### Which of the crystals of three elements has the wanted maximum zone-centre phonon frequency without LO shift

The question was which of these 10 crystals of three elements has a maximum zone-centre phonon frequency without LO shift of 389 cm⁻¹, give or take 20 cm⁻¹. I ran the candidates one by one with PBEsol in VASP.

Here is the volume per atom of each candidate from earlier calculations.

```
candidate         structure  volume per atom (Å³)
CuPtO2                 R-3m                 10.90
SiGe5N8                R-3m                  9.66
Hf3SnO8               I-42m                 11.00
LiBeAs               P4/nmm                 14.17
Rb3BrO                Pm-3m                 32.40
WMoC2                 P-3m1                 10.34
TiCo6Mo               P-6m2                 10.99
Al4GaP5                 I-4                 20.40
LiCdF3     cubic perovskite                 16.51
Al3P2N                 P3m1                 16.84
```

I chose by volume per atom. In earlier results for crystals of three elements, crystals with a larger volume per atom mostly have a lower maximum zone-centre phonon frequency without LO shift.

First up was Hf3SnO8. The result was 705 cm⁻¹. That is too high, so I picked a crystal with a larger volume per atom: Al3P2N, at 16.84 Å³. It gave 667 cm⁻¹. The result was above the target. So I went to a larger volume per atom and chose Rb3BrO (32.40 Å³). That gave 182 cm⁻¹. The result was below the target. So I went to a smaller volume per atom and chose Al4GaP5 (20.40 Å³). That gave 436 cm⁻¹. The search came up empty after four runs. For a target of 389 cm⁻¹, the results and the search rule say the volume per atom should lie between 20.40 Å³ and 32.40 Å³. No untried candidate does. Al4GaP5 was the closest, at 436 cm⁻¹.